In this part we want to find which of 9 crystals that contain indium has a volume per atom of 30.90 Å³, within 0.80 Å³. The volume per atom is calculated for one candidate at a time with PBEsol in VASP 6.6.1.

Here is the mean atomic mass of each candidate, which is known before the search starts.

| candidate | structure | mean atomic mass (u) |
|---|---|---|
| Cr3InN | Pm-3m | 56.96 |
| MgInB2C2 | Pmm2 | 30.79 |
| InCu3O2 | Pmma | 56.24 |
| GaIn3Te3Se | P1 | 109.49 |
| YIn2 | P4/nmm | 106.18 |
| AlGaIn2O6 | Imm2 | 42.23 |
| MnInNiCu | P4/mmm | 73.00 |
| CsInI4 | Cmmm | 125.89 |
| AlIn2Sb2As | P3m1 | 95.84 |

Earlier results for crystals that contain indium show that those with a higher mean atomic mass mostly have a larger volume per atom. We used this to guide which candidate to try. For InCu3O2, our first candidate, we get a volume per atom of 15.20 Å³. Since this is too low, the next candidate should have a higher mean atomic mass. We chose AlIn2Sb2As (95.84 u) and got 30.60 Å³. This crystal fits the target of 30.90 Å³, and the search ends after two runs.